At which pressure does the density of TaNbO5 (Pm) reach 6.21 g/cm³, within 0.01 g/cm³? Calculations with PET-MAD-S 1.6+D3(BJ) in UPET 0.3.1 answer this. Calculations can be done at 0, 1.5, 3, 4.5 and 6 GPa and at no other setting.

The first run, at 4.5 GPa, gives 6.28 g/cm³.

It is known that pressure raises the density. With the current value too high, the search continues at 3 GPa, which yields 6.21 g/cm³. This agrees with 6.21 g/cm³ to within the tolerance, and the search is complete.